Goal: a volume per atom of 24.378 Å³ (within 0.100 Å³) for InP (zinc blende), to be reached by adjusting the pressure. All runs used GFN1-xTB in tblite 0.8.0. Settings available for the runs: 0, 2, 4 and 8 GPa. Nothing in between could be run.

First run at 0 GPa: 26.662 Å³. Since the value was too high and pressure lowers the volume per atom, the setting was moved to 2 GPa. That run gave 25.938 Å³. A linear estimate placed the target at about 6.3 GPa. The run was made at 8 GPa instead, as the nearest possible setting, and gave 24.309 Å³. That met the target within the tolerance. The search was closed after three runs.